This part of the data set records a search for the biaxial strain in the (0001) plane that brings the minimum direct gap of BN (P6_3/mmc) to 3.28 eV, to within 0.02 eV, using calculations with rev-vdW-DF2 in VASP 6.6.1. Runs can be carried out at -1.5, 0, +1.5 and +3 % and at no other settings.

Starting at +1.5 %, the value obtained is 3.40 eV. The value is above the target. Since one run alone does not tell in which direction to go, a second one follows at −1.5 %, giving 3.64 eV. From a straight line through the previous two points, the target should lie at about +3.0 %. The run at +3 %, the closest setting available, returns 3.29 eV. This meets the target of 3.28 eV within the tolerance, and the search stopped after three runs in total.